The aim is to find the thickness of a film with (111) faces at which SrF2 (fluorite) has an electron affinity of 0.54 eV, to within 0.01 eV. Runs are made with PW91 in SIESTA. The calculations are limited to 6.6, 10, 13.3 and 16.6 Å, and no other settings are possible.

Starting at 13.3 Å, the value comes out as 0.66 eV. Too high. One run alone does not tell which way to move, so a second run follows at 16.6 Å, giving 0.68 eV. The value moved further from the target, so the next setting, 10 Å, lies on the other side. It gives 0.63 eV. That moved toward the target without reaching it. Going further, to 6.6 Å, gives 0.53 eV. That is close enough to the target 0.54 eV, and the search ends after four runs.